This section searches 12 crystals of four elements for an effective hole mass of 0.974 mₑ, with a tolerance of 0.080 mₑ. The effective hole mass of each candidate is computed in turn with CP2K at the revPBE+D3(BJ) level. The following table gives the band gap of every candidate. These values come from earlier calculations.

| candidate | structure | band gap (eV) |
|---|---|---|
| Zn5CdSeS5 | P3m1 | 1.42 |
| Mg2GeSnO6 | R3 | 3.01 |
| RbNaI2O8 | R-3m | 1.80 |
| Ga4InAs3P2 | R3m | 0.65 |
| Ca4SbBr2N | I-4m2 | 1.67 |
| Al2InSb2As | P3m1 | 0.48 |
| Zn2Cd3SeS4 | R3m | 0.72 |
| AlGa3In2P6 | Cm | 1.38 |
| AgBiTeSe | R3m | 0.59 |
| Rb2SnPbBr6 | P4/mmm | 0.92 |
| Al3In2As3P2 | Imm2 | 1.43 |
| Cs2Li2Br3Cl | P4mm | 4.48 |

The choice was guided by earlier results for crystals of four elements, in which a larger band gap mostly comes with a larger effective hole mass.

1. The first calculation is for RbNaI2O8 and gives 3.183 mₑ.
2. The result is too high, so a crystal with a smaller band gap is chosen next: Al2InSb2As, with 0.48 eV. It gives 0.129 mₑ.
3. From the last two results, a linear estimate gives roughly 0.85 eV for the band gap. The candidate left that comes nearest is Rb2SnPbBr6 (0.92 eV). It gives 0.093 mₑ.
4. This result for Rb2SnPbBr6 does not follow the rule of thumb, as it is further from the target. Other factors besides band gap must matter. Since the value is too low, the next candidate should have a larger band gap. Ca4SbBr2N (1.67 eV) is chosen and gives 0.924 mₑ.

The search ends here, as this crystal fits the target. In total, four runs were made.